# Screening of crystals that contain sodium for a given band gap

Calculations with LDA in FLEUR are made for one candidate at a time to find which of 15 crystals that contain sodium has a band gap of 5.914 eV to within 0.200 eV. The geometries were taken from a previous relaxation with PBEsol.

Candidates and their known mean atomic masses:

| candidate | mean atomic mass (u) |
|---|---|
| NaH (rock salt) | 12 |
| KNaF2 (R-3m) | 25 |
| K2NaInF6 (Fm-3m) | 33 |
| NaIn2TlC2 (P-6m2) | 80 |
| Na6BiP (P-6m2) | 47 |
| Na2Pt (P6_3/mmc) | 80 |
| NaLaSO (P4/nmm) | 52 |
| NaInSe2 (R-3m) | 74 |
| Na3Sb (Fm-3m) | 48 |
| Na6GeS (P-6m2) | 30 |
| NaYO2 (P6_3/mmc) | 36 |
| NaLaSi4 (Pmmm) | 46 |
| NaLiNb2O6 (R3) | 31 |
| Na3P (P6_3/mmc) | 25 |
| NaBH4 (P4_2/nmc) | 6 |

The choice of candidates follows a trend seen earlier for crystals that contain sodium. Where the mean atomic mass is higher, the band gap is mostly smaller. Starting with NaIn2TlC2, the calculated band gap is 0.000 eV. The value falls short of the target. Next is KNaF2, which has a lower mean atomic mass (25 u). Result: 5.841 eV. This is the crystal that was looked for, and the search ends.